Finding the biaxial strain in the (0001) plane that gives Mo2TeSe3 (P3m1) the wanted band gap

So here's the problem: for Mo2TeSe3 (P3m1), what biaxial strain in the (0001) plane gives a band gap of 0.368 eV, to within 0.010 eV? We'll work it out with PBE+D3(BJ) calculations in VASP 6.6.1. The set of possible runs is limited to -2.4, -1.2, 0, +1.2 and +2.4 %.

We start at +1.2 % and get 0.543 eV. We're above the target, and from one run we can't see which way to go. The next run, at +2.4 %, gives 0.374 eV. With 0.374 eV at +2.4 %, the target is met, after two runs altogether.